### Finding the strain along [001] under uniaxial stress that gives BaZr2PbO6 (Pmm2) a chosen transverse strain

Using PBE in CP2K 2026.2, we look for the strain along [001] under uniaxial stress that brings the transverse strain of BaZr2PbO6 (Pmm2) to 0.274 %, with a tolerance of 0.040 %. The available settings are limited to -1.6, -0.8, +0.8 and +1.6 %.

We start at -0.8 % and get 0.196 %.

Our current value is too low, and a crystal that is stretched in one direction usually shrinks across it. The search therefore moves to -1.6 %, which gives 0.404 %. The target of 0.274 % sits between the results for -1.6 % and -0.8 %, two neighbouring settings, but neither comes within the tolerance. The search therefore ends with no setting found. The closer result belongs to -0.8 % at 0.196 %, and a straight line between the two gives about -1.10 % as the point where the target would be met.